Problem: at which biaxial strain in the plane normal to [001] does the band gap of BaSnO3 (cubic perovskite) reach 0.62 eV, within 0.01 eV? Calculations with PBEsol in the unnamed plane-wave code answer this. Admissible settings: -4.43, 0, +1.13, +1.33 and +1.43 %. No intermediate values can be computed.

At 0 %, the first run yields 0.86 eV.

Too high. To find the direction, a second run follows at -4.43 %, with the result 1.62 eV.

Fitting a straight line to the last two runs gives roughly +1.399 %. The closest setting is +1.43 %, where the value is 0.60 eV.

From the last two runs, a straight line puts the target near +1.315 %. Taking the closest setting, +1.33 %, gives 0.62 eV.

The tolerance is met, so no further run is needed.